Elastic constant C44 of elemental crystals: search for a set value

Of 16 elemental crystals, one with an elastic constant C44 of 31.94 GPa, within 7.00 GPa, is sought. Each candidate is calculated in turn with SevenNet-l3i5 in SevenNet.

The volume per atom of each candidate is known from earlier calculations:

| candidate | volume per atom (Å³) |
|---|---|
| Na (I4/mmm) | 36.69 |
| Sr (bcc) | 51.62 |
| Tc (fcc) | 14.64 |
| Ti (hcp) | 17.37 |
| Fe (fcc) | 10.66 |
| As (Pm-3m) | 20.28 |
| Co (fcc) | 10.94 |
| Sb (Pm-3m) | 30.04 |
| Ge (diamond) | 23.76 |
| Ca (bcc) | 41.95 |
| C (diamond) | 5.69 |
| Sb (fcc) | 27.39 |
| Sr (fcc) | 54.79 |
| Pt (fcc) | 15.73 |
| Ni (fcc) | 10.83 |
| Y (hcp) | 32.89 |

The choice is guided by earlier results for elemental crystals, in which those with a larger volume per atom mostly have a lower elastic constant C44.

The first candidate is Sb (Pm-3m). Its elastic constant C44: 10.71 GPa. The result falls short of the target. Next: Sb (fcc), whose volume per atom is smaller (27.39 Å³). Result: 11.49 GPa. Too low, so a crystal with a smaller volume per atom is next: Ge, with volume per atom 23.76 Å³. It gives 28.71 GPa. This crystal is the one sought, and the search ends.